Volume per atom of WSbI (P-6m2) as a function of pressure

The objective is a volume per atom of 23.05 Å³ for WSbI (P-6m2), to within 0.08 Å³, by adjusting the pressure. Each run is a rev-vdW-DF2 calculation in Quantum ESPRESSO. Only the following settings can be evaluated: 0, 1.5, 3 and 4.5 GPa.

An initial run is made at 0 GPa and gives 24.19 Å³. At this stage the result is too high. It is known that pressure lowers the volume per atom. The search therefore moves to 1.5 GPa, where the value is 23.51 Å³. A straight line through the last two runs reaches the target at about 2.5 GPa. The nearest available setting is 3 GPa, which gives 23.00 Å³. This is within the tolerance of the target, and the search ends.